The aim was a density of 5.67 g/cm³ for CaCd2As2 (P-3m1), within 0.02 g/cm³, by adjusting the biaxial strain in the (0001) plane. All runs were PBE calculations in VASP. The calculations can only be run at -1.5, 0, +1.5 and +3 %.

A first calculation at +3 % came out at 5.34 g/cm³.
So far the value had come out too low. As stretching a crystal usually lowers its density, the sensible next step was 0 %, and that run gave 5.55 g/cm³.
Going by a straight line through the two most recent runs, the target should lie near -1.7 %. I used the nearest available setting, -1.5 %, which gave 5.66 g/cm³.
That falls within the tolerance, so no further runs were needed.